# Determination of the biaxial strain in the (001) plane at which TiO2 (C2/m) attains a prescribed strain normal to the plane

It is asked at which biaxial strain in the (001) plane the strain normal to the plane of TiO2 (C2/m) reaches −0.72 %, within 0.10 %. The question is answered by calculations with PBE in Quantum ESPRESSO. The settings open to calculation are restricted to -1.6, -0.8, +0.8 and +1.6 %.

The starting point is +1.6 %, for which −1.27 % is found. Because the current result is too low and a crystal that is stretched in a plane usually gets thinner across it, the search proceeds to −0.8 %. The value found there is 0.75 %.

From a straight line through the two most recent results, the target is expected at about +0.95 %. At +0.8 %, the closest setting available, −0.67 % is obtained. With this result the target of −0.72 % is reached within the tolerance, and the search is ended.